Among 15 aluminium-doped crystals, a crystal with a maximum gap near the Fermi level of 6.2 eV within 0.2 eV is sought. The maximum gap near the Fermi level is obtained for one candidate after another from r2SCAN calculations in VASP.

Earlier calculations provide the distance to the site's neighbours for each candidate. These values are given in the following table.

| candidate | crystal structure | defect | mean distance to neighbours (Å) |
|---|---|---|---|
| Mg4ZnO5 | C2/m | Al-doped, cell of 30 atoms | 1.969 |
| SiO2 | C2/c | Al-doped, cell of 24 atoms | 1.731 |
| Si3Sn | P-4m2 | Al-doped, cell of 32 atoms | 2.443 |
| SiSn | R3m | Al-doped, cell of 30 atoms | 2.537 |
| Y2ScInN4 | R3m | Al-doped, cell of 32 atoms | 2.227 |
| Cu2ZnSnS4 | I-42m | Al-doped, cell of 32 atoms | 2.276 |
| ScZnInO4 | R3m | Al-doped, cell of 28 atoms | 1.821 |
| ZnHgSeS | Pmm2 | Al-doped, cell of 32 atoms | 2.360 |
| ZnS | wurtzite | Al-doped, cell of 36 atoms | 2.280 |
| CdO | wurtzite | Al-doped, −1% biaxial strain in the (0001) plane, cell of 36 atoms | 1.800 |
| SiGe5 | C2/m | Al-doped, cell of 24 atoms | 2.448 |
| ZnCdHgTe3 | P3m1 | Al-doped, cell of 24 atoms | 2.663 |
| Ga2InAs3 | Pmm2 | Al-doped, cell of 24 atoms | 2.468 |
| Ge3Sb2O9 | – | Al-doped, sheet, cell of 28 atoms | 1.747 |
| MgSnAs2 | I-42d | Al-doped, cell of 32 atoms | 2.489 |

Earlier results for aluminium-doped crystals show that those with a larger distance to the site's neighbours mostly have a smaller maximum gap near the Fermi level. This guides the choice of the next candidate.

1. Starting with Al-doped CdO, the calculation yields a maximum gap near the Fermi level of 0.2 eV.
2. To raise the result, the next crystal has a smaller distance to the site's neighbours: Al-doped SiO2, at 1.731 Å. Its calculation gives 6.1 eV.

This crystal matches the target of 6.2 eV within the tolerance. The search ends after two runs.